Which of 9 crystals of space group I-4 has a band gap of 1.253 eV, within 0.100 eV? We compute the band gap one candidate at a time with r2SCAN in GPAW. Prior to these runs, each structure was relaxed with PBEsol.

Each candidate with its known mean atomic mass:

```
candidate	mean atomic mass (u)
SrMo2PbO8	51.2
Al4GaP5	33.3
AlInCdTe4	109.2
Al2CuAgSe4	67.7
ZnAg2SnS4	66.0
HfSi4GeN8	34.0
Si5GeN8	23.2
GaInNiTe4	107.7
In4SbAs2P	95.2
```

Earlier results show that, for crystals of space group I-4, the band gap is mostly smaller when the mean atomic mass is higher. This guides which candidate comes next.

First up is SrMo2PbO8: 3.119 eV. Too high. Next is In4SbAs2P, with the higher mean atomic mass of 95.2 u, giving 0.221 eV. Too low. Next is Al2CuAgSe4, with the lower mean atomic mass of 67.7 u, giving 1.472 eV. The search ends without a match. The results so far and the search rule put the wanted mean atomic mass between 67.7 u and 95.2 u, and no untried candidate falls in that range. The closest result was that of Al2CuAgSe4, at 1.472 eV.